The question considered here is the strain along [010] under uniaxial stress at which Si2N2O (Cmc2_1) attains a volume per atom of 12.27 Å³, with a tolerance of 0.02 Å³. Calculations with PBE, carried out in CP2K, are used to answer it. Calculations are available only at -2.4, -1.2, 0, +1.2 and +2.4 %.

Initially, a run is made at +2.4 %. It returns 12.33 Å³. Because stretching a crystal usually gives it more volume, a value that is too high points to +1.2 % as the next setting. This run gives 12.23 Å³. The results for +1.2 % and +2.4 %, two neighbouring settings, enclose the target of 12.27 Å³, and no setting between them is available. Neither result is within the tolerance. The closer one is +1.2 %, with 12.23 Å³, and a straight-line estimate reaches the target at about +1.7 %.